One of 10 crystals that contain strontium is to be identified whose volume per atom comes to 13.79 Å³, within 0.20 Å³. The candidates are calculated in turn with PBE+U in VASP. For all candidates the mean atomic mass is available in advance. It is listed below.

| candidate | structure | mean atomic mass (u) |
|---|---|---|
| Sr4Ni6WO16 | Fmm2 | 42.3 |
| Sr2GdAu5S6 | C2/m | 107.8 |
| Sr3MnRuO7 | I4mm | 44.2 |
| SrMnCr4O8 | Imm2 | 34.2 |
| Sr5Cr4FeO14 | P-3m1 | 38.6 |
| Sr4V2NiO10 | I4/mmm | 39.5 |
| SrTi2Co2O8 | R-3 | 33.0 |
| Sr2TiMnO6 | Fm-3m | 37.4 |
| Sr4CrRuO8 | Cmmm | 45.1 |
| Ba3SrV4O12 | Pmmm | 44.8 |

For crystals that contain strontium, previous calculations indicate that the volume per atom is mostly larger where the mean atomic mass is higher. The candidates are selected on this basis.

The first candidate is Sr3MnRuO7, whose volume per atom comes out as 13.19 Å³. This is too low, so a crystal with a higher mean atomic mass is taken next: Sr4CrRuO8, with a mean atomic mass of 45.1 u. It gives 13.90 Å³. The crystal thus meets the target of 13.79 Å³, and no further candidate is examined.